This entry searches 9 films that contain chromium for a surface energy of 0.606 J/m², within 0.100 J/m². Each candidate is calculated in turn with PBEsol in GPAW 26.7.0. The mean nearest-neighbour distances of the candidates come from earlier calculations. They are as follows.

```
candidate,crystal structure,film,mean nearest-neighbour distance (Å)
CrMo(010),Cmmm,8.5 Å,2.491
HfTaCrN3(010),Imm2,4.4 Å,2.104
NaCrSe2(11-20),R-3m,7.4 Å,2.547
CrFeTeSe(11-20),P3m1,3.9 Å,2.426
CrCdTe2(010),R3m,4.5 Å,2.675
CrSi2(0001),P6_222,6.3 Å,2.403
HfTiCrN3(010),Imm2,6.5 Å,2.076
KCrS2(11-20),R-3m,3.6 Å,2.491
NbCrN(100),P4/nmm,6.0 Å,1.990
```

Earlier data on films that contain chromium link the mean nearest-neighbour distance to the surface energy. A larger mean nearest-neighbour distance there mostly means a lower surface energy. This directs the search. The search starts with KCrS2(11-20). The result is 0.408 J/m². Too low. CrFeTeSe(11-20) is chosen next for its smaller mean nearest-neighbour distance of 2.426 Å. The result is 0.471 J/m². Below the target. The search turns to CrSi2(0001), whose mean nearest-neighbour distance is 2.403 Å, a smaller value. Its result is 2.152 J/m². This search ends with no crystal found. It used three runs. The wanted mean nearest-neighbour distance is expected between 2.403 Å and 2.426 Å, based on the results and the search rule. The candidates not yet computed all fall outside that range. The best result is 0.471 J/m², obtained for CrFeTeSe(11-20).